# Screening films that contain zirconium by ionisation energy

Sought is a crystal among 10 films that contain zirconium whose ionisation energy lies within 0.090 eV of 6.988 eV. Calculations use PBEsol in Quantum ESPRESSO, one candidate after another.

The band gap of each candidate is known from earlier calculations:

| candidate | crystal structure | film | band gap (eV) |
|---|---|---|---|
| ZrSiO4(100) | I-4m2 | 3.7 Å | 3.786 |
| Zr3Ge2O10(001) | – | 8 Å, Ge at the surface | 2.601 |
| Zr3Sn3Te2S10(110) | – | 8 Å, Te at the surface | 0.285 |
| Zr3Sn3Se2S10(110) | – | 8 Å, Se at the surface | 0.726 |
| ZrS2(010) | P2_1/c | 9.5 Å | 0.753 |
| ZrSi3O8(100) | Cmmm | 9.1 Å | 1.975 |
| ZrGe2O6(10-11) | – | 12 Å, O at the surface | 3.184 |
| ZrGeO4(010) | Cmmm | 10.0 Å | 0.675 |
| ZrSO(001) | P2_13 | 5.7 Å | 2.267 |
| Zr3W2O10(110) | – | 7 Å, W at the surface | 0.298 |

Among films that contain zirconium, a larger band gap has mostly gone with a higher ionisation energy in earlier results, so the search uses this as a guide. Candidate one, ZrGe2O6(10-11), has an ionisation energy of 7.116 eV. Since the value is too high, the search moves to a smaller band gap. The choice is Zr3Ge2O10(001) (2.601 eV), which gives 7.034 eV. Match found. The search is complete after two runs.